The aim here is to find the biaxial strain in the plane normal to [001] at which SrCl2 (fluorite) has a pressure of -0.59 GPa, within 0.05 GPa. The pressure was calculated with PBE in the unnamed plane-wave code. Runs could be performed only at -2.5, -2, -1.5, -0.5, +0.5, +1, +1.5, +2.5 and +3 %.

Starting at +1.5 %, we obtain -0.71 GPa.

Our value is too low. We know that stretching a crystal lowers the pressure in it, so the next setting to try is -0.5 %, and it yields 0.26 GPa.

The values at -0.5 % and +1.5 % lie on either side of the target, so we tried +1 %, which lies between them, and obtained -0.48 GPa.

None of the settings reaches the target of -0.59 GPa within the tolerance. It lies between the results for the neighbours +1 % and +1.5 %. Of these, +1 % is closer, giving -0.48 GPa, and a straight line between the two results reaches the target at about +1.24 %.